Which of these 14 crystals of two elements has a Debye temperature of 403 K? We accept anything within 20 K and check candidates one by one with revPBE calculations in SIESTA 5.4.2.

We start from what earlier calculations tell us about the volume per atom of each candidate:

```
candidate    structure  volume per atom (Å³)
Ge3C             P-4m2                 18.31
CuPt3       Cu3Au type                 15.01
SiC        zinc blende                 10.70
TaNb         CsCl type                 18.47
HgO        zinc blende                 18.74
Ba3Sr            Fm-3m                 57.02
NbC          rock salt                 11.40
Pd3Pt       Cu3Au type                 15.51
TiRu         CsCl type                 14.89
YZn          CsCl type                 23.15
LiHg         CsCl type                 17.91
AlNi         CsCl type                 12.32
SiGe3            P-4m2                 23.99
InPt3       Cu3Au type                 16.96
```

Among crystals of two elements, earlier results show that a larger volume per atom mostly comes with a lower Debye temperature. This guides which candidate we try next.

Our first choice is SiC, and we get 1155 K. Too high. Ba3Sr, whose volume per atom is 57.02 Å³, is larger in volume per atom and gives 170 K. This is below the target. The next crystal is SiGe3, whose volume per atom of 23.99 Å³ is smaller. It gives 395 K. This is the one, so we stop the search here.